## Finding the biaxial strain in its plane that gives CdI2 (single layer) a chosen ionisation energy

For CdI2 (single layer), we look for the biaxial strain in its plane that gives an ionisation energy of 6.518 eV (within 0.010 eV). Calculations with LDA in GPAW will tell us. We can only run the calculation at a fixed set of settings. These are 0, +1, +2 and +3 %.

We begin with a run at +3 %. It returns 6.579 eV.

The first run sat at the edge of the available settings. Its result was too high, so every remaining candidate lies on one side. We try +2 % and get 6.515 eV.

This is within the tolerance, and the search ends. In total we made two runs.